## Searching over the strain along [110] under uniaxial stress for a wanted density in BN (zinc blende)

The aim is to find the strain along [110] under uniaxial stress at which BN (zinc blende) has a density of 3.56 g/cm³, to within 0.01 g/cm³. The runs use PBEsol in VASP. Calculations can be done at -3, -1.5, 0, +1.5 and +3 % and at no other setting.

Run one is at 0 % and yields 3.51 g/cm³.

So far the result is too low. We know that stretching a crystal usually lowers its density. That points to -1.5 %, which gives 3.55 g/cm³. Good enough. The search is finished.